**Search over strain along [010] under uniaxial stress for a target uniaxial stress in MnZnSb2O7 (C2)**

At which strain along [010] under uniaxial stress does MnZnSb2O7 (C2) reach a uniaxial stress of −0.49 GPa, to within 0.05 GPa? This is settled by r2SCAN calculations run in VASP. Runs can be done at -1.6, -0.8, +0.8 and +1.6 % only.

A first run is made at −0.8 % and gives −0.21 GPa. Current result is too high, and more stretching needs more tensile stress. That points to −1.6 %, which comes out at −0.49 GPa. This meets the tolerance. Search finished.